We look for the pressure at which Ga2InAs3 (Imm2) has a lattice parameter b of 12.40 Å, within 0.01 Å. All runs use PET-OMat-S in UPET. Calculations can be run at 0, 0.5, 1, 1.5 and 2 GPa and at no other settings.

We start at 0 GPa and obtain 12.51 Å. The value so far is too high. Since pressure usually shortens the lattice parameters, the next run used 0.5 GPa, which gave 12.47 Å. The last two runs, joined by a straight line, point to about 1.38 GPa. The nearest setting available is 1.5 GPa, which gives 12.40 Å. With 12.40 Å at 1.5 GPa, the target is met after three runs.